ScB2 (P6/mmm): setting the Drude plasma energy by pressure

The task is to find the pressure at which the Drude plasma energy of ScB2 (P6/mmm) reaches 5.715 eV, within 0.004 eV. We answer this with PBEsol calculations in the unnamed plane-wave code. The available settings are 0, 1.5, 3 and 6 GPa. Nothing in between can be computed.

The first run, at 0 GPa, gives 5.672 eV.

The first run, at the outermost setting, gave a value that is too low. With that, the search can only move in one direction. Next comes 1.5 GPa, with a result of 5.692 eV.

Drawing a straight line through the last two results, the target lies near 3.2 GPa. The nearest available setting, 3 GPa, gives 5.712 eV.

This is within the tolerance of the target, so the search stops here.

For reference, here are all of the runs in the order they were carried out.

| pressure (GPa) | Drude plasma energy (eV) |
|---|---|
| 0 | 5.672 |
| 1.5 | 5.692 |
| 3 | 5.712 |